To identify the share of Te replaced by Se giving a formation energy of -0.3644 eV/atom (tolerance 0.0100 eV/atom) for CdCu2SiTe4 (Aem2), we performed PET-MAD-S 1.6 calculations in UPET at several settings. Runs are available at 0, 12.5, 62.5, 87.5 and 100 % and at no other settings.

The initial setting of 87.5 % results in -0.3373 eV/atom. This is too high, and since a single run does not indicate which direction to take, a second run was performed at 100 %. It gives -0.3683 eV/atom. This lies within the tolerance, and the search ends here.